At what biaxial strain in the (0001) plane does the mean nearest-neighbour distance of GaBP2 (P3m1) reach 2.092 Å, within 0.001 Å? Calculations with MS2 in GPAW 26.7.0 answer this. The choice of settings is fixed. Calculations can be done at 0, +1, +2 and +3 %, and at no other values.

The search begins at 0 %, with a result of 2.084 Å.

Here the result is too low. It is known that stretching a crystal usually moves its atoms apart. Following this, we try +2 %. It yields 2.100 Å.

The linear estimate from the last two runs is +1.0 %. Nearest to that is +1 %, which gives 2.092 Å.

The result matches 2.092 Å within the tolerance. We stop here.

All runs so far appear in the next table. They are given in the order in which they were made.

| strain (%) | mean nearest-neighbour distance (Å) |
|---|---|
| 0 | 2.084 |
| 2 | 2.100 |
| 1 | 2.092 |